# Search over pressure for a set lattice parameter a of Rh5B4 (P6_3/mmc)

Target: a lattice parameter a of 3.277 Å for Rh5B4 (P6_3/mmc), within 0.003 Å. To get there, the pressure is changed and each run is calculated in VASP with PBEsol. The available settings are 0, 5, 10, 15 and 20 GPa, and no others can be run.

Beginning with 0 GPa, the value comes out at 3.314 Å. Current value too high. As pressure usually shortens the lattice parameters, 5 GPa is the setting to try now. It gives 3.301 Å.

The last two runs, joined by a straight line, put the target near 14.2 GPa. Next is 15 GPa, the nearest available, with 3.276 Å. Done after three runs. The setting 15 GPa gives 3.276 Å.